# Screening crystals of space group R-3 by formation energy

The task is to find which of 11 crystals of space group R-3 has a formation energy of −0.18 eV/atom, within 0.04 eV/atom. The formation energy is calculated with rVV10 in the unnamed plane-wave code, one candidate at a time. The following table gives, for each candidate, the volume per atom obtained in earlier calculations.

| candidate | volume per atom (Å³) |
|---|---|
| CdPSe3 | 25.45 |
| ZnSiSe3 | 22.46 |
| Cu2GeCl6 | 21.98 |
| Ag2ReCl6 | 23.34 |
| Cu2ReCl6 | 21.87 |
| CrSiTe3 | 28.43 |
| MnGeTe3 | 28.48 |
| La2MgMnO6 | 12.00 |
| ScSiSe3 | 24.84 |
| Au2ReCl6 | 23.60 |
| Cu2SnCl6 | 23.38 |

For crystals of space group R-3, previous results indicate that the volume per atom and the formation energy tend to rise together, those with a larger volume per atom mostly having a higher formation energy. We use this to pick candidates.

First we calculate Cu2ReCl6, which gives −0.71 eV/atom.

The value falls short, so we pick CdPSe3, whose volume per atom is larger at 25.45 Å³. It yields −0.28 eV/atom.

To bring the value up, we move to a larger volume per atom and take CrSiTe3, at 28.43 Å³. The calculation gives −0.12 eV/atom.

The search therefore finishes without finding the crystal it was meant to find. From the values obtained and the rule behind the choice of candidates, one expects that crystal to have a volume per atom in the range from 25.45 Å³ to 28.43 Å³. The candidates still untried all lie outside this range. The closest value seen so far is −0.12 eV/atom, obtained for CrSiTe3.